There are 11 crystals with the wurtzite structure to choose from, and the aim is a minimum direct gap of 1.431 eV, within 0.080 eV. Each candidate's minimum direct gap is computed separately at the r2SCAN level in the unnamed code.

For each candidate, the mean atomic mass is available beforehand, as shown below.

| candidate | mean atomic mass (u) |
|---|---|
| GeTe | 100 |
| AlP | 29 |
| CdSe | 96 |
| LaN | 76 |
| GaSb | 96 |
| AgBr | 94 |
| MgTe | 76 |
| AlN | 20 |
| CdS | 72 |
| GaP | 50 |
| InP | 73 |

Among crystals with the wurtzite structure, a higher mean atomic mass has generally gone together with a smaller minimum direct gap in earlier results. The search makes use of this. For GaSb, the first crystal calculated, the minimum direct gap is 0.408 eV. To raise the result, a candidate with a lower mean atomic mass is needed, and InP (73 u) is calculated next, giving 1.098 eV. As the result falls short of the target, the next candidate should have a lower mean atomic mass. CdS, with 72 u, yields 1.633 eV. The results so far, read alongside the rule that has steered the search, suggest that the desired crystal should have a mean atomic mass between 72 u and 73 u. No untried candidate lies in this interval, so the search ends here after three runs, the closest result having been 1.633 eV, for CdS.